Which of 13 crystals that contain gallium has a band gap of 1.88 eV, within 0.08 eV? The band gap is calculated with optB88-vdW in CP2K 2026.2, one candidate at a time. Structures were not relaxed with the method used here but earlier, with r2SCAN. Below, the known mean atomic mass of each candidate is listed:

```
candidate,mean atomic mass (u)
GaN (P4_2/mnm),41.87
NbGaCS (R3m),51.68
YSc4GaN6 (Cmmm),35.21
V3Ga2WC2 (P3m1),62.52
Al2Ga5Ge (P3m1),59.40
GaInSbAs (Ima2),95.31
Al2GaAsP2 (P3m1),43.43
AlGa2SbAs2 (I-4m2),73.01
Sc2GaN3 (I4/mmm),33.61
Ti5Ga4 (P6_3/mcm),57.58
Al3GaSb2As2 (Amm2),68.00
GaHO2 (Pmn2_1),25.68
GaN (rock salt),41.87
```

The choice is guided by earlier results for crystals that contain gallium, where a smaller band gap is mostly found together with a higher mean atomic mass. The first candidate is Al3GaSb2As2, with a band gap of 0.49 eV. That is too low, so the next candidate should have a lower mean atomic mass: GaN (P4_2/mnm), with 41.87 u. It gives 1.88 eV. That is within the tolerance, so this crystal is the answer, found after two runs.